Among 10 crystals that contain lead, we look for a band gap of 2.10 eV, allowing 0.10 eV. Candidates are calculated one after another with GFN1-xTB in tblite.

Earlier calculations give the volume per atom of each candidate, listed below.

```
candidate   structure  volume per atom (Å³)
Ge7Pb            Pmm2                26.132
Si3PbC4          Pmm2                12.445
SiGe6Pb          Amm2                26.043
Si3Ge2PbC2        R3m                17.354
Si5PbC6          P31m                12.050
Si4Ge2PbC3       Imm2                17.027
Si2PbN4        P2_1/m                13.731
Si2Ge2PbC5        R3m                12.758
Si3Ge2PbC6       P31m                12.397
Si3PbC4            Cm                12.543
```

In earlier results for crystals that contain lead, candidates with a larger volume per atom were mostly those with a smaller band gap. This informs which one we try next. The first result, for Si3Ge2PbC6, is 2.23 eV. The value is above the target. The next candidate should have a larger volume per atom. Si2Ge2PbC5 has 12.758 Å³, and it gives 1.74 eV. The value is too low, and Si3PbC4 (Pmm2), having a smaller volume per atom of 12.445 Å³, is therefore examined. It gives 1.79 eV. The search closes here with no crystal found. Based on the results and the search rule, the wanted crystal should have a volume per atom between 12.397 Å³ and 12.445 Å³. No remaining candidate lies there, and the nearest value came from Si3Ge2PbC6, with 2.23 eV.